The question is which share of Pb replaced by Si brings the effective electron mass of ZnPbCl6 (single layer) to 1.90 mₑ, within 0.05 mₑ. It is answered by PBEsol calculations carried out with VASP. Runs are available at 0, 33.3, 66.7 and 100 % and at no intermediate or further settings.

The first calculation is done at 100 % and gives 2.46 mₑ.

The first run used a setting at one end of the available range, and the result was too high. Only settings on one side are therefore left, and 66.7 % was run next. It gave 1.89 mₑ. Since this is close enough to 1.90 mₑ, the search is complete.